**Adjusting the isotropic strain until GaN (zinc blende) has the wanted width of the top valence band**

At what isotropic strain does GaN (zinc blende) reach a width of the top valence band of 4.12 eV, to within 0.02 eV? I run PBEsol calculations in the unnamed plane-wave code to answer that. The available runs cover -3, -2.5, -1 and 0 %, with nothing in between.

At 0 %, the first run comes out at 3.72 eV.

A value below the target came from the very first run, which used an extreme setting. Only the settings on the opposite side are left, and -2.5 % is tried next, giving 4.12 eV. That result is close enough to 4.12 eV, and the search ends after two runs.